The aim is to find the thickness of a film with (11-20) faces at which the surface energy of NbSiC2 (R3m) reaches 1.654 J/m², within 0.006 J/m². Calculations with SevenNet-l3i5 in SevenNet are used. Calculations are available only at 4.8, 6.4, 8 and 9.6 Å.

We start at 9.6 Å and obtain 1.638 J/m².

With the value of the first run too low at the extreme setting, the search can proceed in one direction only. It continues with 8 Å, giving 1.654 J/m².

This satisfies the target within tolerance, and the search ends.